The maximum zone-centre phonon frequency without LO shift of KCdI3 (cubic perovskite) depends on the pressure, and PBEsol runs in VASP 6.6.1 are used to find where it reaches 202.9 cm⁻¹, within 3.0 cm⁻¹. Runs are available only at the following settings: 0, 2, 4, 6 and 8 GPa.

The initial run is made at 0 GPa and gives 120.3 cm⁻¹.
Only settings on one side of the first run remain, since that run sat at the end of the range and fell below the target. Running 4 GPa gives 175.1 cm⁻¹.
Drawing a straight line through the last two results puts the target near 6.0 GPa. The next run uses 6 GPa and gives 194.2 cm⁻¹.
The last step was in the right direction but short of the target. The run at 8 GPa yields 210.6 cm⁻¹.
Between 6 GPa and 8 GPa the result passes the target of 202.9 cm⁻¹, but both values stay outside the tolerance and no further setting is available. The best result is 210.6 cm⁻¹, at 8 GPa. A straight line through the two results reaches the target at about 7.1 GPa.